For GeO2 (rutile), the pressure is varied until the lattice parameter a is 4.407 Å within 0.004 Å. All runs use PBEsol in VASP 6.6.1. Runs are possible only at the following settings: 0, 2.5, 5, 7.5 and 10 GPa.

The first run, at 0 GPa, gives 4.426 Å.

The value so far is too high. Since pressure usually shortens the lattice parameters, the next run uses 5 GPa, which gives 4.388 Å.

By a straight line through the last two runs, the target lies near 2.5 GPa. At 2.5 GPa, the nearest available setting, the result is 4.406 Å.

The result is within the tolerance, and the search stops.